**Searching crystals that contain gallium for a crystal with a given maximum zone-centre phonon frequency without LO shift**

The task is to find which of 13 crystals that contain gallium has a maximum zone-centre phonon frequency without LO shift of 653.2 cm⁻¹, within 20.0 cm⁻¹. The maximum zone-centre phonon frequency without LO shift is calculated for one candidate at a time with r2SCAN in the unnamed code. The table below collects the bulk modulus of all candidates, as obtained in earlier calculations.

```
candidate           bulk modulus (GPa)
YGaO3 (R32)                      179.6
Al3GaO6 (R-3)                    206.0
LiGa (Fd-3m)                      50.6
Sc3GaN4 (P4/mmm)                 212.7
GaInS2 (P4/mmm)                   69.4
Ga5InAs6 (P3m1)                   68.7
Ba2GaSbO6 (P4/mmm)               146.9
AlGaNi2 (Heusler)                178.0
GaIn2Sb3 (Imm2)                   46.0
GaIn5N6 (Pmm2)                   145.4
Ga3InAs4 (P-43m)                  68.0
GaCo (CsCl type)                 202.7
AlGa3In2Sb6 (P3m1)                48.8
```

In crystals that contain gallium, the maximum zone-centre phonon frequency without LO shift is mostly higher when the bulk modulus is higher, as earlier results show. The search uses this trend to pick candidates.

1. The first run, for GaIn5N6, yields a maximum zone-centre phonon frequency without LO shift of 628.3 cm⁻¹.
2. With the value too low, Ba2GaSbO6 follows, with a higher bulk modulus of 146.9 GPa. It yields 655.4 cm⁻¹.

The value meets the target 653.2 cm⁻¹ within the tolerance, so this crystal is the result of the search.